Calculations with PBEsol in SIESTA 5.4.2 are used to find, among 8 crystals with the cubic perovskite structure that contain oxygen, a crystal with an effective electron mass of 0.12 mₑ, within 0.01 mₑ. The candidates are treated one at a time. The crystal structures used in these calculations had previously been relaxed with r2SCAN.

For each candidate, the band gap has been determined in previous calculations, as summarised in the table below.

| candidate | band gap (eV) |
|---|---|
| AlSbO3 | 1.1 |
| BaSnO3 | 0.5 |
| HfPbO3 | 2.4 |
| BaZrO3 | 3.0 |
| HfGeO3 | 1.4 |
| ScAlO3 | 1.5 |
| LaAlO3 | 3.4 |
| HfSnO3 | 1.7 |

For crystals with the cubic perovskite structure that contain oxygen, previous results suggest that the band gap and the effective electron mass tend to rise together: those with a larger band gap mostly have a larger effective electron mass. This serves as a guide in the present search.

For HfGeO3, the first crystal considered, the effective electron mass comes out as 0.27 mₑ.

The result is above the target, which points to a crystal with a smaller band gap. For BaSnO3, with a band gap of 0.5 eV, the value obtained is 0.12 mₑ.

The deviation from the target lies within the tolerance. This crystal is accordingly the one sought, found after two runs.